## Target elastic constant C13 among crystals that contain tin

Target: an elastic constant C13 of 85.4 GPa within 2.0 GPa, among 9 crystals that contain tin. Each candidate is calculated in turn with MACE-MPA-0 in MACE. The mean nearest-neighbour distance of each candidate is known from earlier calculations:

| candidate | structure | mean nearest-neighbour distance (Å) |
|---|---|---|
| Zr2HfSnS8 | I-4 | 2.50 |
| NiAuSnBi | P3m1 | 2.69 |
| MgCo6Sn6 | P6/mmm | 2.66 |
| EuSnCl2O2 | P4mm | 2.47 |
| Ba3Nb2SnO9 | P-3m1 | 2.21 |
| ZrGe2SnO6 | P4/mmm | 2.21 |
| Zn2SiSnO6 | R-3 | 1.95 |
| CaSnSe2 | R-3m | 3.01 |
| CoCuSn | P6_3/mmc | 2.56 |

In earlier results for crystals that contain tin, the elastic constant C13 is mostly lower where the mean nearest-neighbour distance is larger. Candidates are chosen accordingly.

The search starts with NiAuSnBi, whose elastic constant C13 comes out as 59.1 GPa. This is too low, so a crystal with a smaller mean nearest-neighbour distance comes next: Ba3Nb2SnO9, with 2.21 Å. It gives 62.3 GPa. Too low, hence a smaller mean nearest-neighbour distance. Zn2SiSnO6, at 1.95 Å, gives 86.2 GPa. This crystal meets the target 85.4 GPa within the tolerance and ends the search after three runs.